Search among 12 crystals that contain aluminium for a volume per atom of 15.06 Å³, within 0.50 Å³. Each volume per atom is calculated separately, with PET-OMAD-S in UPET 0.3.1.

Known beforehand: the mean atomic mass of every candidate.

| candidate | structure | mean atomic mass (u) |
|---|---|---|
| YAl3N4 | Cm | 28.2 |
| AlGaCdTe4 | I-4 | 102.8 |
| AlGaPN | Pmm2 | 35.4 |
| Al2RhIr | P4/mmm | 87.3 |
| YSc2AlN4 | Cccm | 32.7 |
| AlGaAsN | P1 | 46.4 |
| Al4PS3N | P-6m2 | 27.7 |
| Al2B2SbN3 | Amm2 | 29.9 |
| AlTlAsP | P3m1 | 84.3 |
| AlGaIn2O6 | Cm | 42.2 |
| AlGa3As2P2 | Pm | 56.0 |
| Al4SbAsP2 | P-42m | 45.8 |

Earlier results for crystals that contain aluminium show a trend. Those with a higher mean atomic mass mostly have a larger volume per atom. This guides the choice. Start with AlGaCdTe4. Result: 31.54 Å³. Too high. Next comes a crystal with a lower mean atomic mass, AlGaPN (35.4 u). Result: 15.07 Å³. The result is within the tolerance. The search ends with this crystal.